At what share of Nb replaced by Ag is the density of states near the Fermi level of Nb (bcc) equal to 1.4 states/eV per atom, within 0.1 states/eV per atom? We settle this with r2SCAN calculations in GPAW. Only the settings 0, 25, 75 and 100 % can actually be computed here.

At 25 %, the first result is 0.9 states/eV per atom. The value is too low, and one run alone does not show the direction, so we add a run at 100 %. Result: 0.3 states/eV per atom. The last step went the wrong way, and a run at 0 %, on the other side, gives 1.4 states/eV per atom. That is within the tolerance, so the search ends here after three runs.

Putting it all together, the runs appear below in the sequence they were carried out.

```
share replaced (%)  DOS within 0.4 eV of the Fermi level (states/eV per atom)
25                                                                        0.9
100                                                                       0.3
0                                                                         1.4
```